We searched 8 crystals with the zinc-blende structure for an effective electron mass of 0.351 mₑ within 0.010 mₑ, calculating one candidate at a time with AM05 in VASP. Below are the band gaps of the candidates, as found in earlier calculations.

| candidate | band gap (eV) |
|---|---|
| CdSe | 0.6 |
| CdTe | 0.7 |
| BeTe | 1.9 |
| SiC | 1.2 |
| GaP | 1.5 |
| ZnTe | 1.3 |
| MgTe | 2.4 |
| BeSe | 2.5 |

Among crystals with the zinc-blende structure, a larger band gap has mostly gone with a larger effective electron mass in earlier results. The choice follows this.

For CdSe, the first candidate, the result is 0.056 mₑ.

Since the value is too low, we pick BeSe with its larger band gap (2.5 eV) and obtain 0.345 mₑ.

The result is within tolerance, so this is the crystal sought, and the search ends after two runs.